Calculations with PBEsol in ABINIT are made, one candidate after another, to find which of 11 crystals of four elements reaches a mean nearest-neighbour distance of 2.009 Å within 0.030 Å.

Known in advance for all candidates is the mean atomic mass, as listed here:

```
candidate             mean atomic mass (u)
TlPbI2Br (P4/mmm)                      149
Al2GaP2N (P3m1)                         33
Mg2AgPdSb2 (P-4m2)                      84
BaSrZr2O6 (Pmm2)                        50
Na2CdSiO4 (Pmm2)                        31
Li2HfTeO6 (R3)                          42
YTaPb2F12 (C222)                        57
CaGaSiH (P3m1)                          35
TiPbBi2O6 (R3)                          77
K3Mo2BrO7 (P6_3/mmc)                    39
Y4HfTi3O14 (R-3m)                       41
```

Among crystals of four elements, a higher mean atomic mass has generally gone together with a larger mean nearest-neighbour distance in earlier results, and the search makes use of this.

For TlPbI2Br, the first candidate, the calculation yields 3.249 Å. A lower mean atomic mass is called for, as the last value was too high. For K3Mo2BrO7, with a mean atomic mass of 39 u, the calculation gives 2.124 Å. The value lies above the target. The search therefore turns to Na2CdSiO4, whose mean atomic mass of 31 u is lower, and obtains 2.016 Å. Its value lies within the tolerance, and this crystal is accordingly the one that was sought. The search required three runs.